# Strain along [100] under uniaxial stress and the transverse strain of HfNb3O8 (Pmmm): locating a target value

We want the transverse strain of HfNb3O8 (Pmmm) to be −0.57 %, within 0.07 %. The question is which strain along [100] under uniaxial stress gives this. Calculations with PBEsol in VASP answer it. Calculations are available only at -2, -1, +1 and +2 %.

Start with +2 %. The calculation returns −0.70 %.

The value so far is too low. We know that a crystal that is stretched in one direction usually shrinks across it. So the next setting is −1 %, on the side this points to. It gives 0.34 %.

The target falls between the values at −1 % and +2 %. The next setting, +1 %, lies between them. It gives −0.35 %.

Compare the neighbouring settings +1 % and +2 %. One result lies above −0.57 % and one below. Neither is within the tolerance, so no setting fits. The nearer result belongs to +2 %: −0.70 %. A straight line between them meets the target at about +1.6 %.